Among 14 crystals that contain zirconium, which one has a formation energy of -3.05 eV/atom (within 0.10 eV/atom)? We compute candidates singly with r2SCAN in VASP 6.6.1.

Earlier calculations supply the mean nearest-neighbour distance for all candidates. We list them in the table below.

```
candidate   structure  mean nearest-neighbour distance (Å)
ZrSiSe         P4/nmm                                 2.70
ZrO2             C2/m                                 2.01
Zr2HfSiO8        Immm                                 1.91
Zr3Hf2C5         R-3m                                 2.33
Li2ZrWO6           R3                                 1.95
Zr2HfNiSi4         Pm                                 2.48
ZrHfNbAlO8        I-4                                 1.89
Sc3ZrN4         Pm-3m                                 2.26
SrCaZrSnO6      F-43m                                 2.20
ZrW2N3           Immm                                 2.16
SrZr2SnO6      P4/mmm                                 2.24
Zr2HfTiO8         I-4                                 1.97
Zr6In2Ni        P-62m                                 2.84
ZrTiAl4O10       Amm2                                 1.87
```

For crystals that contain zirconium, earlier results link a larger mean nearest-neighbour distance mostly to a higher formation energy. We pick candidates with this in mind.

1. The search begins with Zr6In2Ni and obtains -0.33 eV/atom.
2. That is too high, so we take a crystal with a smaller mean nearest-neighbour distance: SrCaZrSnO6, with 2.20 Å. It gives -3.00 eV/atom.

This meets the target -3.05 eV/atom, so this crystal is the one we look for. The search ends after two runs.